At which share of Ta replaced by Nb does the lattice parameter a of TaSi2 (P6_222) reach 4.8159 Å, within 0.0006 Å? Calculations with PET-OMat-S in UPET answer this. The choice is limited to 0, 33.3, 66.7 and 100 %, since runs are possible only there.

At 100 %, the first run gives 4.8215 Å.

At the first setting, which lies at one end of those available, the value is too high. It follows that the next candidate is 33.3 %. This run gives 4.8108 Å.

By a straight line through the last two points the target lies at about 65 %. The run at 66.7 %, nearest to it, gives 4.8158 Å.

This is within the tolerance, so the search ends after three runs.